The aim is to find a crystal among 11 films that contain hafnium whose minimum direct gap is 4.574 eV, accurate to 0.100 eV. Candidates are run one at a time with PBEsol in GPAW.

We already have the mean nearest-neighbour distances of all the candidates from earlier work:

```
candidate,crystal structure,film,mean nearest-neighbour distance (Å)
HfGeTe4(110),Cmc2_1,7.7 Å,2.711
HfTiSe4(110),I4_1/amd,6.2 Å,2.459
HfTiO4(001),P2_1,5.1 Å,1.890
HfSiO4(10-10),P6_3mc,5.1 Å,1.702
HfO2(010),P2_1/c,10.3 Å,2.031
HfSnS4(110),Imma,5.1 Å,2.402
BaHfTe3(100),Pnma,8.0 Å,2.879
HfSnO4(100),Cmmm,13.6 Å,2.025
HfSiC2(11-20),R3m,9.9 Å,1.930
HfGeN2O(010),Cc,12.3 Å,1.832
Sr2HfTiO6(100),I4/m,5.6 Å,2.008
```

Among films that contain hafnium, a larger mean nearest-neighbour distance has mostly gone with a smaller minimum direct gap in earlier results. We use this to choose the next candidate.

The first candidate is BaHfTe3(100), and its minimum direct gap comes out as 0.924 eV. Since the value is too low, a crystal with a smaller mean nearest-neighbour distance comes next. That is HfGeN2O(010), at 1.832 Å, and it yields 1.908 eV. The result is too low. Choosing a smaller mean nearest-neighbour distance, we take HfSiO4(10-10), whose mean nearest-neighbour distance is 1.702 Å, and get 4.563 eV. This is the crystal we were looking for, so the search ends here.